For ZrSiC2 (P6_3mc), we look for the strain along [0001] under uniaxial stress that gives a maximum zone-centre phonon frequency without LO shift of 812.58 cm⁻¹ within 1.00 cm⁻¹. The maximum zone-centre phonon frequency without LO shift is calculated with PBEsol, using VASP. Only the following settings can be used in a run: -1, -0.5, 0, +0.5 and +1 %.

We start at +1 %. The result is 784.90 cm⁻¹. The result of the first run, made at the edge of the range of settings, was below the target. This leaves settings on one side only. Of these, +0.5 % is run next, with the result 792.05 cm⁻¹. A linear estimate from the last two runs puts the target near −0.94 %. We use the closest available setting, −1 %. It gives 812.41 cm⁻¹. The value is close enough to the target of 812.58 cm⁻¹, so no further run is needed.

The following table summarizes every run above, listed in the sequence in which it was done.

\begin{tabular}{lr}
\hline
strain (\%) & max. phonon at Γ, no LO shift (cm⁻¹) \\
\hline
1 & 784.90 \\
0.5 & 792.05 \\
-1 & 812.41 \\
\hline
\end{tabular}